### Setting the lattice parameter c of Mg2ZnGe3S6 (P2/m) by adjusting the pressure

We look for the pressure that brings the lattice parameter c of Mg2ZnGe3S6 (P2/m) to 8.9704 Å, allowing a deviation of 0.0200 Å. Each run uses r2SCAN in VASP. Keep in mind that the crystal can be computed at 0, 3, 6 and 9 GPa only.

The search begins with a run at 0 GPa, which gives 9.1355 Å. The value so far is too high. Since pressure usually shortens the lattice parameters, the next setting to try is 3 GPa, which gives 9.0230 Å. The result improved without reaching the target. Continuing in the same direction to 6 GPa yields 8.9290 Å. Between the neighbouring settings 3 GPa and 6 GPa the result passes the target of 8.9704 Å, but neither of them lands within the tolerance. Of the two, 6 GPa comes closest, giving 8.9290 Å. Drawing a straight line between the two results, the target would be reached at about 4.7 GPa.